**Screening crystals that contain tungsten for a target value of volume per atom**

The question here is which of 17 crystals that contain tungsten has a volume per atom of 17.001 Å³, within 0.300 Å³. The volume per atom is calculated with PET-MAD-S 1.6 in UPET, for one candidate at a time.

The candidates are listed below together with their mean atomic mass, which is known already.

```
candidate  structure  mean atomic mass (u)
Nb4WMo3       P4/mmm                 105.4
ScHfV2W2        Imm2                 115.5
ZrHfTi2W8       P3m1                 153.0
TiTa2W2C5     I4/mmm                  83.8
WMo             Pmmm                 139.9
ZrTiW2N2        Amm2                  89.1
WSn2          P6_222                 140.4
TiWCN             Cm                  64.4
HfWSi           P3m1                 130.1
PtIrW2          Pmm2                 188.7
TaW             P2/m                 182.4
Ti2VWSi8        C222                  46.3
TiWC2           Pmm2                  63.9
TaW2MoN4        P3m1                  87.6
WMo2Si6         C222                  60.5
Hf2NbWO8          P1                  63.5
W7Mo            Pm-3                 172.9
```

Earlier results for crystals that contain tungsten show that those with a higher mean atomic mass mostly have a larger volume per atom as well, and this guides the choice among the candidates. Taking WSn2 as the first candidate, we obtain a volume per atom of 19.210 Å³. To bring the result down, a crystal with a lower mean atomic mass is chosen, namely Nb4WMo3 at 105.4 u, and it yields 16.902 Å³. The value lies within the tolerance, so this is the crystal the search was meant to find.